For CoCuSn2 (P-3m1), the task is to tune the biaxial strain in the (11-20) plane until the Fermi velocity is 5.251 ×10⁵ m/s, within 0.005 ×10⁵ m/s. Each setting is calculated with PBEsol in SIESTA 5.4.2. We can run the calculation at -1.5, -1, -0.5 and 0 %, but not at settings between these values.

The first run, at 0 %, gives 5.186 ×10⁵ m/s. The first run already used the setting at the end of the range, and its value came out too low. Only settings on one side remain, so the next run used −0.5 %, which gave 5.216 ×10⁵ m/s. A straight line through the last two runs reaches the target at about −1.08 %. The nearest setting available is −1 %, and it gives 5.251 ×10⁵ m/s. That meets the target of 5.251 ×10⁵ m/s within the tolerance, which ends the search after three runs.